**ZrPtS4 (P2/m): band gap against biaxial strain in the (100) plane**

For ZrPtS4 (P2/m), the band gap depends on the biaxial strain in the (100) plane. This search finds the biaxial strain in the (100) plane that gives a band gap of 0.584 eV, within 0.008 eV. The calculations are done with r2SCAN+rVV10 in VASP. The structures used here come from a prior relaxation with PBE+D3(BJ). Only the settings -3, -2, -1 and 0 % are available for runs.

At 0 %, the first run gives 0.740 eV. With -2 %, the second run gives 0.685 eV. It is chosen because the first run, made at the end of the range, gave a value that is too high. Only one side of the range was left to search. The last step fell short. The search continues past it, at -3 %. The calculation gives 0.583 eV. The target of 0.584 eV is reached within the tolerance. The search stops after three runs.